At which biaxial strain in the (001) plane does the mean nearest-neighbour distance of NbN (I4_1md) come to 2.2059 Å, within 0.0040 Å? We answer this with PBEsol calculations in VASP. The workflow supports runs at -2.4, -1.2, 0, +1.2 and +2.4 % and at no other settings.

To begin with, we calculate at -2.4 % and get 2.1683 Å. With the value too low at this point, the physics helps: stretching a crystal usually moves its atoms apart. Following that, the next setting is 0 %, which gave 2.2053 Å. That is inside the tolerance for a target of 2.2059 Å, so we stop after two runs.